Task: find the strain along [100] under uniaxial stress at which AlB5P6 (Cm) has a band gap of 0.891 eV, give or take 0.010 eV. Each run uses PBE in VASP. Runs are only possible at -1.6, -0.8, 0, +0.8 and +1.6 %.

The first run is at +1.6 %. It gives 1.043 eV. Starting at an extreme setting gave a value that was too high. Only one direction is now open. The next run uses +0.8 % and returns 1.037 eV. That step went the right way but not far enough. We go further, to 0 %. This gives 0.975 eV. Fit a straight line to the last two points. It meets the target at about −1.08 %. So the next run is at −0.8 %, the nearest setting, and gives 0.896 eV. This is within the tolerance, so the search ends.